For 8 crystals of two elements, the density of states near the Fermi level is computed one by one with WC using FLEUR, until a value of 0.5 states/eV per atom within 0.1 states/eV per atom is found. All crystal structures had first been relaxed with PBE+D3(BJ) before the values were calculated.

For each candidate, the mean atomic mass is available in advance, as shown below.

| candidate | structure | mean atomic mass (u) |
|---|---|---|
| TaS2 | CdI2 type | 81.69 |
| TaS2 | R3m | 81.69 |
| InSe | zinc blende | 96.90 |
| InSb | P4/nmm | 118.29 |
| TaS2 | P6_3/mmc | 81.69 |
| NbS2 | P6_3/mmc | 52.34 |
| HfTe2 | CdI2 type | 144.56 |
| TiSe2 | CdI2 type | 68.60 |

In earlier results for crystals of two elements, the mean atomic mass and the density of states near the Fermi level mostly change in opposite directions: a higher mean atomic mass is accompanied by a lower density of states near the Fermi level. The choice of candidates follows this trend. The first crystal calculated is HfTe2, with a density of states near the Fermi level of 0.3 states/eV per atom. The value falls short of the target. Next, InSb is chosen for its lower mean atomic mass (118.29 u), and 0.3 states/eV per atom is obtained. Too low a value calls for a lower mean atomic mass, and InSe, with 96.90 u, is calculated next, yielding 0.6 states/eV per atom. This is the crystal that was sought, and the search ends after three runs.